## A screen of crystals of space group Pm for a target band gap

This entry searches 13 crystals of space group Pm for a band gap of 2.34 eV. A deviation of 0.20 eV is accepted. Each candidate is calculated in turn with PBE in SIESTA. Relaxation of the structures was done separately, with LDA.

The mean atomic mass of each candidate is already known. The table lists it.

\begin{tabular}{lr}
\hline
candidate & mean atomic mass (u) \\
\hline
HfSi5N8 & 31 \\
Si2GeN4 & 26 \\
Si5PbN8 & 33 \\
Ta3NbO10 & 57 \\
NiPt7Si6Ge2 & 109 \\
ZrSi5N8 & 25 \\
Si5GeN8 & 23 \\
HfSi2N4 & 42 \\
Na2H2SeO & 24 \\
Zr3Hf3C2N2 & 86 \\
TiSi8SnC10 & 26 \\
Zn5CdHg2Te8 & 116 \\
Zn5Hg3S8 & 74 \\
\hline
\end{tabular}

Among crystals of space group Pm, a higher mean atomic mass mostly goes with a smaller band gap. This rule comes from earlier results. It is used to pick the next candidate. Candidate one is NiPt7Si6Ge2. The calculated value is 0.00 eV. The result falls short. Next comes HfSi2N4, with a lower mean atomic mass of 42 u. The calculation gives 2.42 eV. The crystal matches the target within the tolerance. No further candidates are needed.